# Crystals that contain scandium with a desired bulk modulus

This search identifies, among 10 crystals that contain scandium, a crystal whose bulk modulus equals 107.54 GPa within 4.00 GPa, calculating one candidate at a time (PET-OMat-S, UPET 0.3.1). Previously calculated formation energies of the candidates are given below.

```
candidate	formation energy (eV/atom)
ScFe5Sn2C2 (I4/mmm)	0.004
ScAlGa2N4 (Pm)	-0.990
ScVSi2 (Pmn2_1)	-0.581
YSc3InN5 (Cmcm)	-1.423
Sc4Au4GeSn3 (P-43m)	-0.745
Sc5Al2N7 (C2/m)	-1.684
Sc2V2CoCu (P4/mmm)	0.000
Y2ScAlN4 (R-3m)	-1.555
Sc2BiP (R-3m)	-1.060
YSc2InN4 (I-4m2)	-1.312
```

The choice is guided by earlier results for crystals that contain scandium: those with a higher formation energy mostly have a lower bulk modulus.

1. We start with YSc2InN4, whose bulk modulus comes out as 166.38 GPa.
2. This is too high, so a crystal with a higher formation energy follows: ScVSi2 (-0.581 eV/atom), giving 128.78 GPa.
3. Joining the last two results by a straight line gives a formation energy of about -0.168 eV/atom for the target. Sc2V2CoCu, with 0.000 eV/atom, is nearest and gives 104.79 GPa.

This crystal fulfils the requirement, and the search is complete after three runs.